This search determined the strain along [001] under uniaxial stress at which the volume per atom of Ge2N2O (Cmc2_1) equalled 13.74 Å³ within 0.01 Å³, using r2SCAN in VASP. At no setting other than -1.5, -1, -0.5 and 0 % was a run possible.

The search began at 0 %, where the calculation gave 13.85 Å³. It was known that stretching a crystal usually gives it more volume. As the value was too high, −0.5 % was chosen next, and it gave 13.80 Å³.

A straight line through the last two runs reached the target at about −1.10 %. The nearest available setting, −1 %, gave 13.74 Å³. The target of 13.74 Å³ was thereby met within the tolerance, and the search ended after three runs.

The runs were entered in the following table in the order in which they were performed.

```
strain (%),volume per atom (Å³)
0,13.85
-0.5,13.80
-1,13.74
```